The strain along [001] under uniaxial stress is sought at which Au3Pd (Cu3Au type) has a volume per atom of 16.602 Å³ within 0.005 Å³. Each run is a PBEsol calculation in SIESTA. The choice of setting is restricted to -3, -1.5, 0, +1.5 and +3 %.

The first run, at 0 %, gives 16.554 Å³.

The value so far is too low. Since stretching a crystal usually gives it more volume, the next setting is +1.5 %, which gives 16.560 Å³.

The last step went the right way but not far enough, so the next run is at +3 %, further on. It gives 16.600 Å³.

This meets the target within the tolerance, and no further runs are needed.